Using PET-OMAD-S in UPET, the density is calculated for candidates from 12 crystals of space group P-6m2 that contain nitrogen in turn until one lies within 0.30 g/cm³ of 12.37 g/cm³.

Known values of mean atomic mass for all candidates are listed here.

| candidate | mean atomic mass (u) |
|---|---|
| TaNb5N6 | 61 |
| ZnSiN2 | 30 |
| TaMoN2 | 76 |
| AlGaPN | 35 |
| W5MoN6 | 92 |
| AlGaSbN | 58 |
| AlGaAsN | 46 |
| V3MoN4 | 38 |
| InAlN2 | 42 |
| MgMoN2 | 37 |
| InBN2 | 38 |
| Nb5VN6 | 50 |

Among crystals of space group P-6m2 that contain nitrogen, a higher mean atomic mass has mostly gone with a higher density in earlier results. The choice of candidates follows this trend.

The search starts with V3MoN4, which gives 7.24 g/cm³.

Since the value is below the target, a crystal with a higher mean atomic mass is chosen next. This is TaNb5N6 (61 u), which gives 9.47 g/cm³.

On a linear estimate, the target corresponds to a mean atomic mass of about 91 u. Among the candidates not yet tried, W5MoN6 is closest with 92 u. Its result is 15.10 g/cm³.

Joining the two most recent results by a straight line indicates a mean atomic mass of about 77 u. Among those left, TaMoN2 (76 u) lies nearest and gives 12.33 g/cm³.

The result matches the target of 12.37 g/cm³ within the tolerance, so this crystal is the one sought.